The biaxial strain in the (111) plane at which the volume per atom of BeO (zinc blende) attains 6.67 Å³, to within 0.02 Å³, is to be determined. For this purpose, calculations are carried out with r2SCAN using VASP 6.6.1. The settings open to calculation are restricted to -1.6, -0.8, 0, +0.8 and +1.6 %.

The first run, at 0 %, gives 6.87 Å³.

Because the current result is too high and stretching a crystal usually gives it more volume, the search proceeds to -0.8 %. The value found there is 6.77 Å³.

From a straight line through the two most recent results, the target is expected at about -1.60 %. At -1.6 %, the closest setting available, 6.68 Å³ is obtained.

With this result the target of 6.67 Å³ is reached within the tolerance, and the search is ended.